# Finding a target change in volume per atom among point defects in crystals that contain molybdenum

Among 12 point defects in crystals that contain molybdenum, one is sought with a change in volume per atom of −1.959 %, within 0.200 %. Since each change in volume per atom must be calculated with LDA in CP2K, the candidates are taken one by one.

Values of the distance to the site's neighbours from earlier calculations are available for all candidates and are listed below.

```
candidate  crystal structure                                           defect  mean distance to neighbours (Å)
Mo3Si5C8                P3m1                                          12.5% N                            1.927
MoS2                P6_3/mmc                       Bi-doped, cell of 24 atoms                            2.840
Mo4Te7Se                P3m1                                         4.76% Sb                            2.703
MoSe2               P6_3/mmc  6.25% P, −3% biaxial strain in the (0001) plane                            2.374
TiMoSi2               Pmn2_1                                           25% Zr                            2.670
MoP                  WC type                                          5.56% S                            2.423
MoSnSe2S2               P3m1                       Sb-doped, cell of 24 atoms                            2.797
MoSeS                     Pm                        I-doped, cell of 24 atoms                            2.771
ZrMo3Te8                  Pm                       Br-doped, cell of 24 atoms                            2.762
Mo2SeS3                 P3m1                                         16.7% Sb                            2.859
TiMoSeS3                P3m1                       As-doped, cell of 24 atoms                            2.584
MoTeSe                Pmn2_1                                         12.5% As                            2.525
```

In earlier results for point defects in crystals that contain molybdenum, the distance to the site's neighbours and the change in volume per atom mostly rise together: a larger distance to the site's neighbours goes with a larger change in volume per atom. This is used to select the next candidate. We begin with Br-doped ZrMo3Te8, which gives 2.577 %. Since the value lies above the target, MoSe2 with 6.25% P follows, with its smaller distance to the site's neighbours of 2.374 Å. It yields −2.092 %. This agrees with the target of −1.959 % within the tolerance, which identifies the crystal sought after two runs.